Among 11 crystals with the half-Heusler structure, one with a minimum direct gap of 1.897 eV, within 0.070 eV, was to be found. Candidates were calculated one at a time with PBE in SIESTA 5.4.2.

The formation energy of each candidate is known from earlier calculations and is listed below.

| candidate | formation energy (eV/atom) |
|---|---|
| NaLiO | −1.4350 |
| HfNF | −2.5655 |
| VCoSi | −0.5302 |
| KNaO | −1.1252 |
| HfPtSi | −0.9968 |
| TiPtGe | −0.8333 |
| HfPtSn | −0.2028 |
| TiNiSi | −0.7599 |
| HfNiSi | −0.7802 |
| NbCoPb | 0.1177 |
| HfNiGe | −0.7062 |

Earlier results for crystals with the half-Heusler structure show that those with a higher formation energy mostly have a smaller minimum direct gap, and this was used to guide the choice of candidates. For HfNiGe, the first candidate, the minimum direct gap came out as 1.314 eV. To bring the result up, KNaO was taken next, as its formation energy of −1.1252 eV/atom is lower. It gave 1.963 eV. This crystal is therefore the one that was looked for, and the search was ended there.